# Tuning the lattice parameter a of Lu4PdGe8 (Pmm2) by pressure

We search for the pressure that brings the lattice parameter a of Lu4PdGe8 (Pmm2) to 3.844 Å within 0.005 Å, using PBEsol in VASP. Runs are available at 0, 2.5, 5 and 10 GPa and at no other setting.

A first calculation at 10 GPa gives 3.790 Å.

With the value too low, the study turns to the side that the physics favours, because pressure usually shortens the lattice parameters. It runs 2.5 GPa and obtains 3.859 Å.

From the last two runs, a linear estimate puts the target at about 4.1 GPa. The run at 5 GPa, the nearest available setting, returns 3.834 Å.

The search ends without a suitable setting. The target of 3.844 Å lies between the results for 2.5 GPa and 5 GPa, which are neighbours, but neither falls within the tolerance. The closest is 5 GPa, with 3.834 Å, and a straight line between the two results reaches the target at about 4.0 GPa.